We seek the pressure at which KBr (rock salt) has a band gap of 5.87 eV, to within 0.04 eV, and determine it with r2SCAN+D3(BJ) calculations in GPAW. Only a discrete set of settings can be examined here, namely 0, 1.5, 3 and 6 GPa.

The first run, at 0 GPa, gives 5.17 eV. A value that is too low at the very edge of the range leaves only one side to search. Of the settings on that side, 3 GPa comes next. It gives 5.58 eV. A straight line through the last two points meets the target at about 5.1 GPa. The nearest available setting, 6 GPa, yields 5.88 eV. The target of 5.87 eV is thus met within the tolerance, and the search ends.